## Which pressure gives the target volume per atom in LuIn2Bi2As (P-6m2)

Which pressure gives LuIn2Bi2As (P-6m2) a volume per atom of 33.31 Å³, within 0.07 Å³? This is found by calculation, with LDA in VASP. The available settings are 0, 0.5, 1 and 1.5 GPa, and no others.

A first run is made at 0 GPa. It gives 34.70 Å³. So far the result is too high. It is known that pressure lowers the volume per atom. The search therefore moves to 0.5 GPa, which gives 34.15 Å³.

Closer, but not there yet. Going on to 1 GPa gives 33.68 Å³. A straight line through the last two runs reaches the target at about 1.39 GPa. The nearest available setting, 1.5 GPa, gives 33.27 Å³. This is close enough, and the search ends.